The aim was a band gap of 3.485 eV for SrHfSnPbO6 (Pmmm), within 0.008 eV, by adjusting the pressure. All runs were PBE calculations in VASP. I should mention that I'm limited to 0, 3, 6, 9 and 12 GPa, and runs at any other setting aren't possible.

Starting at 0 GPa, I obtained 3.230 eV. The first run used a setting at one end of the range, and its result was too low. That leaves only the settings on one side, so I tried 3 GPa next, which gave 3.382 eV. Going by a straight line through the two most recent runs, the target should lie near 5.0 GPa. I used the nearest available setting, 6 GPa, which gave 3.463 eV. That step went the right way but not far enough, so I went further, to 9 GPa, which gave 3.486 eV. That falls within the tolerance, so no further runs were needed. Interpolating between the runs, exactly 3.485 eV would be reached at about 8.87 GPa.